This search addresses the thickness of a film with (010) faces at which Nb5VN3 (Cm) attains a density of states near the Fermi level of 0.796 states/eV per atom (tolerance 0.008 states/eV per atom), using VASP at the PBE level. No settings other than 4.6, 9.1, 13.7 and 18.2 Å were available for the calculations.

An initial run at 18.2 Å yields 0.631 states/eV per atom.

The value from the first run at an extreme setting was found to be too low, which left settings on one side only. 13.7 Å was taken next and gave 0.699 states/eV per atom.

The previous step brought the value closer to the target without reaching it. Continuing to 9.1 Å gives 0.773 states/eV per atom.

Since the target has not yet been reached, the setting is moved further in the same direction to 4.6 Å, where 0.792 states/eV per atom is obtained.

The tolerance is therefore satisfied, and the search was completed after four runs.